We now seek, among 14 crystals of space group C2/m, a crystal with a Fermi velocity of 11.57 ×10⁵ m/s, allowing 0.30 ×10⁵ m/s. The Fermi velocity is obtained with PBEsol in Quantum ESPRESSO for one candidate after another.

The following table gives, for each candidate, the mean nearest-neighbour distance obtained in earlier calculations.

```
candidate,mean nearest-neighbour distance (Å)
NiPd,2.52
CoPd,2.50
Fe2PdPt,2.64
AuSe,2.47
Bi,3.18
Au3Pt,2.83
NiPtRu2,2.59
Cu3Pt,2.54
NaNiO2,2.00
In2Cu,2.69
Co2PdPt,2.60
AgPt2Ir,2.72
CoSi,2.30
Al3Ni,2.57
```

For crystals of space group C2/m, previous results indicate that the mean nearest-neighbour distance and the Fermi velocity tend to rise together, those with a larger mean nearest-neighbour distance mostly having a higher Fermi velocity. We use this to pick candidates.

The first candidate is In2Cu, whose Fermi velocity comes out as 10.69 ×10⁵ m/s. To bring the value up, we move to a larger mean nearest-neighbour distance and take Au3Pt, at 2.83 Å. The calculation gives 7.53 ×10⁵ m/s. With Au3Pt the value moved the wrong way. The mean nearest-neighbour distance guides the search, but it does not decide everything, and we carry on. To bring the value up, we move to a larger mean nearest-neighbour distance and take Bi, at 3.18 Å. The calculation gives 11.64 ×10⁵ m/s. At 11.64 ×10⁵ m/s, Bi meets the target of 11.57 ×10⁵ m/s, so the search is complete.